Task: among 9 sheets that contain bismuth, find one with an electron affinity of 4.95 eV ± 0.03 eV. Candidates are calculated one by one with PW91 in GPAW. The crystal structures had been relaxed beforehand with PBEsol. The table below lists the band gap for each candidate, as obtained in earlier calculations.

| candidate | band gap (eV) |
|---|---|
| GeSnBi4S8 | 0.61 |
| NaBiCl4 | 2.84 |
| GeSnBi4Se8 | 0.46 |
| KBiCl4 | 2.69 |
| Bi2Sb2TeSe5 | 0.71 |
| BiSb3Se6 | 0.59 |
| BiSbTe3 | 0.84 |
| BiSb3Te6 | 0.77 |
| BiSbSe3 | 0.72 |

Earlier results for sheets that contain bismuth show that those with a larger band gap mostly have a smaller electron affinity. This trend, which holds for sheets that contain bismuth, was used to guide the choice.

The first candidate is BiSbTe3. Its electron affinity comes out as 4.11 eV.

To raise the value, GeSnBi4Se8 is calculated (band gap 0.46 eV, smaller): 4.96 eV.

This crystal is the one sought, and the search ends here.